This entry records the search for the share of Sn replaced by Si at which the maximum atomic spin moment of YMn6Ge2Sn4 (P6/mmm) reaches 1.99 μB, within 0.01 μB. Each run is a PBE calculation performed in VASP 6.6.1. Calculations are available only at the following settings: 0, 25, 50, 75 and 100 %.

The first run, at 0 %, gives 2.22 μB. At the extreme setting used first, the value was too high. This leaves only the settings on one side to be tried. The run at 50 % gives 2.12 μB. The direction of the last step was correct, but its size was too small. Continuing in the same direction, the run at 75 % gives 2.05 μB. From the last two runs, a linear estimate puts the target at about 96 %. Of the settings available, 100 % lies closest, and there the result is 1.99 μB. The target is thus met at 100 %, with a value of 1.99 μB. The search took four runs.